We seek the thickness of a film with (110) faces for which the calculated mean nearest-neighbour distance of LiBO2 (I-42d) equals 1.5417 Å within 0.0020 Å. All runs use PET-OMAD-S+D3(BJ) in UPET. The setting can take only the values 4.5, 6, 7.4 and 8.9 Å, and each run uses one of these.

The first run, at 6 Å, gives 1.5272 Å.

The value is below the target. Since a single point gives no direction, a second run follows at 4.5 Å. It gives 1.5158 Å.

The last step went the wrong way. The next run is therefore on the other side, at 8.9 Å, and gives 1.5494 Å.

The target is bracketed by the runs at 6 Å and 8.9 Å. At 7.4 Å, in between, the result is 1.5422 Å.

This agrees with the target of 1.5417 Å to within the tolerance, which ends the search after four runs.

All runs described above are collected in the following table in the order of execution.

| thickness (Å) | mean nearest-neighbour distance (Å) |
|---|---|
| 6 | 1.5272 |
| 4.5 | 1.5158 |
| 8.9 | 1.5494 |
| 7.4 | 1.5422 |